Task: pick out, from 11 crystals of space group P3m1 that contain sulfur, one with an elastic constant C12 of 51.13 GPa (within 2.00 GPa). The elastic constant C12 comes from PET-OMat-S runs in UPET 0.3.1, one crystal per run. Earlier calculations give the mean nearest-neighbour distance of each candidate. They are listed below.

| candidate | mean nearest-neighbour distance (Å) |
|---|---|
| AgGaS2 | 2.47 |
| Cd4TeSeS2 | 2.63 |
| Zn2HgTe2S | 2.57 |
| CdCu2HgS4 | 2.37 |
| Cd6Te3Se2S | 2.72 |
| ZnCdSeS | 2.44 |
| Cu6TeS5 | 2.27 |
| Zn6Te3Se2S | 2.51 |
| Mg2Hg4SeS5 | 2.54 |
| MgCd2Se2S | 2.77 |
| Hg6Te3Se2S | 2.74 |

Earlier work on crystals of space group P3m1 that contain sulfur helps here. In those crystals, the elastic constant C12 mostly falls as the mean nearest-neighbour distance rises. So we pick candidates accordingly. ZnCdSeS comes first. Its elastic constant C12 is 38.99 GPa. A smaller mean nearest-neighbour distance should bring the value up. So we try CdCu2HgS4, at 2.37 Å. The result is 49.98 GPa. This is the crystal we were looking for.